For Si3GeSn2 (Imm2), the strain along [001] under uniaxial stress is changed until the uniaxial stress is -0.70 GPa, within 0.10 GPa. All runs are done with r2SCAN in GPAW. Only the values -1.6, -0.8, +0.8 and +1.6 % can be sampled in the calculations.

A first run at -1.6 % yields -1.40 GPa. The value is too low at this point. We moved to +0.8 %, since more stretching needs more tensile stress. The new value is 0.72 GPa. From a straight line through the last two points, the target lies at about -0.81 %. The run at -0.8 % gives -0.71 GPa. This result lies close enough to the target of -0.70 GPa. The search stops after three runs.